This section describes a search among 11 crystals that contain oxygen for one whose band gap equals 2.75 eV, within 0.20 eV. Each candidate is calculated individually with mBJ in VASP 6.6.1. All calculations were performed on structures that had been relaxed beforehand with PBEsol. The table below gives the known mean atomic mass of every candidate.

| candidate | mean atomic mass (u) |
|---|---|
| YAl3O6 (R3) | 26.58 |
| Mg2GeO4 (spinel) | 26.46 |
| Mg2AlGa3O8 (R-3m) | 29.48 |
| Zr3SiO8 (C2/m) | 35.81 |
| ScAlO3 (C2/m) | 23.99 |
| Ba3ZrTi2O9 (P-3m1) | 49.53 |
| AlCuW2O8 (C2/c) | 48.85 |
| ZrSiO4 (I4_1/amd) | 30.55 |
| Ti4Zn3SnO12 (Im-3) | 34.92 |
| AlGaO3 (Cm) | 28.94 |
| HfTiO4 (I-4m2) | 48.39 |

In earlier results for crystals that contain oxygen, those with a higher mean atomic mass have mostly shown a smaller band gap. The search makes use of this relation when selecting candidates. Starting with AlGaO3, the result obtained is 5.24 eV. The value lies above the target. The search therefore moves to Zr3SiO8, whose mean atomic mass of 35.81 u is higher, and obtains 3.54 eV. The target has been exceeded, which calls for a higher mean atomic mass. The next candidate is AlCuW2O8, with 48.85 u, and the result is 0.78 eV. This is too low, so a crystal with a lower mean atomic mass is chosen next: HfTiO4, with a mean atomic mass of 48.39 u. It gives 3.22 eV. The search ends without a match. Based on the results so far and the rule that guided the search, the wanted crystal should have a mean atomic mass between 48.39 u and 48.85 u, but none of the remaining candidates falls in that interval. After four runs, the closest result was that of HfTiO4, at 3.22 eV.